The task is to find which of 11 crystals of space group I4/mmm has a volume per atom of 11.79 Å³, within 0.40 Å³. We shall calculate the volume per atom with SevenNet-0 in SevenNet 0.13.0, taking one candidate after another.

We can make use of the mean atomic mass, which is known for every candidate and given in this table.

<table>
<tr><th>candidate</th><th>mean atomic mass (u)</th></tr>
<tr><td>MnNi4Cu3</td><td>60.0</td></tr>
<tr><td>Nb2Au3</td><td>155.3</td></tr>
<tr><td>SmFe2Pb2</td><td>135.3</td></tr>
<tr><td>VNi3</td><td>56.8</td></tr>
<tr><td>NbNi3</td><td>67.2</td></tr>
<tr><td>FeNi2</td><td>57.7</td></tr>
<tr><td>Si2Sn</td><td>58.3</td></tr>
<tr><td>Co2PdSi6</td><td>43.6</td></tr>
<tr><td>Al3W</td><td>66.2</td></tr>
<tr><td>Cs2Pb2BrCl5</td><td>93.7</td></tr>
<tr><td>Nb2Si2C3</td><td>39.7</td></tr>
</table>

For crystals of space group I4/mmm, earlier results suggest that the volume per atom is mostly larger where the mean atomic mass is higher. This is our guide in choosing the next candidate. The first candidate is NbNi3. Its volume per atom comes out as 12.47 Å³. The result is above the target, so the next candidate should have a lower mean atomic mass. We choose MnNi4Cu3, with 60.0 u, and get 11.55 Å³. This lies within the tolerance, so we have found our crystal after two runs.